Which of 13 films that contain lutetium has an electron affinity of 2.2 eV, within 0.1 eV? The electron affinity is calculated with PBE in VASP, one candidate at a time.

From earlier calculations, each candidate has a known band gap:

| candidate | crystal structure | film | band gap (eV) |
|---|---|---|---|
| Lu2Si3N4O3(100) | P-42_1m | 11.4 Å | 1.4 |
| Lu2Si2O7(110) | C2/m | 15.9 Å | 4.2 |
| Lu2Sc4Al3N9(10-10) | – | 8 Å, Lu at the surface | 0.5 |
| LuF3(10-10) | P-3m1 | 10.1 Å | 6.8 |
| Lu2YSc3In3N9(010) | – | 7 Å, Lu at the surface | 1.2 |
| CsLuS2(11-20) | R-3m | 4.0 Å | 2.9 |
| LuNbO4(001) | P2_1 | 5.3 Å | 2.4 |
| LuSc2N3(010) | Immm | 4.6 Å | 0.5 |
| Lu2Sc2BiSb2P(11-20) | – | 9 Å, P at the surface | 0.2 |
| Na2LaLuS4(010) | C2/m | 6.1 Å | 1.9 |
| Lu2Sc2SO5(001) | – | 12 Å, S at the surface | 1.7 |
| Lu2Sc3N5(010) | Immm | 9.2 Å | 0.1 |
| LaLu2AlO6(11-20) | – | 8 Å, Al at the surface | 3.7 |

Earlier results for films that contain lutetium show that those with a larger band gap mostly have a smaller electron affinity. This guides the choice.

A first calculation, for Lu2Si3N4O3(100), returns 3.3 eV.

Above target, so the search moves to a larger band gap: Lu2Si2O7(110) at 4.2 eV gives 2.4 eV.

Since the result exceeds the target, LuF3(10-10) follows, with a larger band gap of 6.8 eV, and yields 2.2 eV.

This is the crystal that was looked for. It meets 2.2 eV, and the search needed three runs.